I go through 11 crystals of space group Pnnm one by one, calculating the formation energy with PBE+U in VASP, until one is within 0.06 eV/atom of -1.77 eV/atom. For each candidate the volume per atom is already known from earlier calculations, as follows.

```
candidate    volume per atom (Å³)
Gd3Au7Pt4                   20.74
MnCr2Ge2O6                  12.85
SrEu2Cd8Sn3                 27.32
Fe3B2O6                     10.26
K2Fe6O7                     14.33
Rb2Fe6O7                    14.62
MnNi2B2O6                    9.75
Na4Al2CoO6                  15.19
Rb2Ni6O7                    12.98
MgAl2Fe2O6                  11.74
K3YNi2O6                    18.72
```

In earlier results for crystals of space group Pnnm, volumes per atom and formation energies mostly rise together, a larger volume per atom with a higher formation energy. That guides which candidate I try.

I begin with K2Fe6O7 and get -1.48 eV/atom.

Too high. I switch to a smaller volume per atom, choosing MgAl2Fe2O6 at 11.74 Å³: -2.51 eV/atom.

A straight line through the last two results puts the target at a volume per atom of about 13.60 Å³. Of the candidates left, Rb2Ni6O7 is nearest (12.98 Å³), and it gives -1.12 eV/atom.

Taking the last two results as a straight line, the target lies at a volume per atom near 12.40 Å³, so I calculate MnCr2Ge2O6 (12.85 Å³) next: -1.77 eV/atom.

It matches -1.77 eV/atom within the tolerance, so this is the crystal I wanted.